For SiGe (P3m1), we search for the pressure that brings the minimum direct gap to 2.23 eV, allowing a deviation of 0.01 eV. All runs use PBE0 in PySCF 2.15.1. The atomic positions and cell shapes come from an earlier relaxation with PBEsol. Only the following settings are available for runs: 0, 1, 2 and 3 GPa.

We begin at 3 GPa and obtain 2.32 eV. The result at the extreme setting exceeds the target, which leaves settings on a single side. Of these, 2 GPa is the next to run, and it returns 2.27 eV. From a straight line through the last two points we estimate 1.2 GPa. The closest setting available is 1 GPa, giving 2.23 eV. That is within the tolerance, and the search is complete.

Here is the full list of runs from this exercise, kept in the order of calculation.

| pressure (GPa) | minimum direct gap (eV) |
|---|---|
| 3 | 2.32 |
| 2 | 2.27 |
| 1 | 2.23 |